# Crystal selection by formation energy among crystals of space group I-4

The question is which of 16 crystals of space group I-4 has a formation energy equal to -3.0222 eV/atom to within 0.1000 eV/atom. Candidates are calculated one after another with r2SCAN, using VASP. The candidates and their mean nearest-neighbour distance, as obtained in earlier calculations:

```
candidate,mean nearest-neighbour distance (Å)
AlIn2AsN4,2.002
Sc2CdS4,2.464
AlGaCu2Se4,2.411
CuAgHgSnS4,2.378
Ti2SiGeO8,1.761
NaIn2AgSe4,2.637
ScZn2PN4,1.808
Sn9C,2.527
ZnAgSbO4,1.969
ZnHg4Te4Se,2.674
LaHf2TaO8,2.006
NaInW2O8,1.895
CaZrTiPbO6,2.095
ZnGaInTe4,2.675
AlCdAgHgTe4,2.709
ZnCu2GeSe4,2.406
```

In earlier results for crystals of space group I-4, crystals with a larger mean nearest-neighbour distance mostly also had a higher formation energy, and this is used to direct the search.

For LaHf2TaO8, the first crystal calculated, the formation energy comes out as -3.6221 eV/atom. The value is too low. CaZrTiPbO6, with its larger mean nearest-neighbour distance of 2.095 Å, is calculated next and yields -3.0789 eV/atom. This crystal meets the criterion, which concludes the search.